I want to find the biaxial strain in the (0001) plane at which Co2CuAg (R3m) has a volume per atom of 12.791 Å³, to within 0.030 Å³. The runs use SevenNet-0 in SevenNet 0.13.0. Runs are possible only at the following settings: -1, 0, +1 and +2 %.

I start at 0 %, which gives 12.969 Å³.
So far the result is too high. It is known that stretching a crystal usually gives it more volume. That points to -1 % as the next setting, and it gives 12.793 Å³.
With this result inside the tolerance, the search is complete after two runs.